Using PBEsol in FLEUR MaX-R8.1, we calculate the minimum direct gap of NaTaN2 (R-3m) at several values of the biaxial strain in the (0001) plane until it reaches 1.76 eV, within 0.01 eV. Calculations are available only at 0, +1.5, +3 and +4.5 %, so the answer has to be chosen from among these settings.

The search opens with a run at 0 %, which gives 1.88 eV. We started at one end of the available settings, and the value there is too high. Only the settings on the opposite side can help, so the next run uses +1.5 % and yields 1.82 eV. Drawing a straight line through the last two results, we expect the target near +3.0 %. We therefore run at +3 %, the closest available setting, and obtain 1.76 eV. That is close enough to the target, and the search is complete after three runs.